### Picking a crystal by its substitution energy from mercury-doped crystals that contain oxygen

Which of 13 mercury-doped crystals that contain oxygen has a substitution energy of 3.382 eV, within 0.300 eV? The substitution energy is calculated with MACE-MPA-0 in MACE 0.3.16, one candidate at a time. Table: distance to the site's neighbours of each candidate, from earlier calculations.

| candidate | crystal structure | defect | mean distance to neighbours (Å) |
|---|---|---|---|
| CaAl2O4 | P2_1/m | Hg-doped, cell of 56 atoms | 2.2341 |
| AlGaO3 | R3c | Hg-doped, cell of 40 atoms | 2.2782 |
| ScGaCu2O4 | P-3m1 | Hg-doped, cell of 32 atoms | 2.3439 |
| Ag2BiO3 | Pc | Hg-doped, cell of 24 atoms | 2.0788 |
| NaBiO3 | R-3 | Hg-doped, cell of 30 atoms | 2.4556 |
| AlIn3O6 | R3 | Hg-doped, cell of 40 atoms | 2.4263 |
| GaInCu2O4 | P-3m1 | Hg-doped, cell of 32 atoms | 2.3563 |
| LaAlO3 | R-3c | Hg-doped, cell of 70 atoms | 2.2194 |
| ScGa2InO6 | R3 | Hg-doped, cell of 40 atoms | 2.4564 |
| AlGaIn2O6 | R3 | Hg-doped, cell of 40 atoms | 2.3120 |
| NaLiNb2O6 | R3 | Hg-doped, cell of 40 atoms | 2.4414 |
| La2AlGaO6 | R-3 | Hg-doped, cell of 40 atoms | 2.2540 |
| Li2TaNbO6 | R3 | Hg-doped, cell of 40 atoms | 2.4330 |

Earlier results for mercury-doped crystals that contain oxygen show that those with a larger distance to the site's neighbours mostly have a lower substitution energy. This guides the choice of candidates.

The first candidate is Hg-doped AlGaIn2O6, with a substitution energy of 4.938 eV. Since that is too high, Hg-doped GaInCu2O4, with a larger distance to the site's neighbours of 2.3563 Å, is next. Result: 3.951 eV. The result is above the target. We move to a larger distance to the site's neighbours and take Hg-doped AlIn3O6 (2.4263 Å), which gives 3.508 eV. That is the crystal sought. Search complete after three runs.